### Target volume per atom among crystals that contain yttrium

The search covers 12 crystals that contain yttrium, with a target volume per atom of 23.86 Å³ and a tolerance of 0.60 Å³. The volume per atom of one candidate at a time is calculated with MACE-MPA-0+D3(BJ) in MACE 0.3.16. For every candidate, the mean atomic mass is known in advance, as listed here.

```
candidate        mean atomic mass (u)
Y5GaN6 (P-6m2)                     50
YAlGaN3 (Cm)                       38
LaY3I4O4 (I4mm)                    81
Y4As2O3 (P-6m2)                    61
NaYS2 (R-3m)                       44
Y2AlGaO6 (R-3)                     37
YGaO3 (P3m1)                       41
YAl4N5 (Immm)                      27
NaYSe2 (R-3m)                      67
YSc2InO6 (R3)                      39
LuYO3 (R3c)                        62
YAlGa2O6 (R3)                      35
```

As a guide, earlier data on crystals that contain yttrium show that the volume per atom is mostly larger for those whose mean atomic mass is higher. For YAlGaN3, the first candidate, the volume per atom comes out as 12.74 Å³. This is below the target, so the next candidate has a higher mean atomic mass: LuYO3, with a mean atomic mass of 62 u. It gives 13.95 Å³. The result is too low. The next candidate, LaY3I4O4, has a higher mean atomic mass (81 u) and gives 24.23 Å³. This crystal therefore meets the criterion, and the search stops after three runs.